**Selection from crystals that contain tellurium on the basis of minimum optical phonon frequency**

The task is to find which of 11 crystals that contain tellurium has a minimum optical phonon frequency of 19 cm⁻¹, to within 2 cm⁻¹. The minimum optical phonon frequency is calculated for one candidate at a time with r2SCAN in GPAW.

Previous calculations provide the volume per atom for each candidate, as follows.

| candidate | volume per atom (Å³) |
|---|---|
| CdCu2SiTe4 (I-42m) | 27.917 |
| ZnPbTeSe (R3m) | 33.687 |
| AlCd2AuTe4 (I-42m) | 32.388 |
| Cs2TeI6 (Fm-3m) | 46.787 |
| Zn2TeSe (P3m1) | 25.400 |
| Cu3TeS3Cl (R3m) | 20.093 |
| Zn2TeS (P3m1) | 23.735 |
| Zn4Te2SeS (P-42m) | 24.463 |
| ZnHg3Te4 (P-4m2) | 33.559 |
| ZnCd2Te3 (Imm2) | 32.596 |
| CdHg2Te3 (P3m1) | 35.361 |

Earlier results for crystals that contain tellurium show that those with a larger volume per atom mostly have a lower minimum optical phonon frequency. This guides the choice of candidates.

Starting with Zn2TeSe, the minimum optical phonon frequency comes out at 48 cm⁻¹. Being too high, this points towards a larger volume per atom. The candidate CdHg2Te3, with a volume per atom of 35.361 Å³, gives 20 cm⁻¹. This crystal meets the requirement, and no further candidates need checking.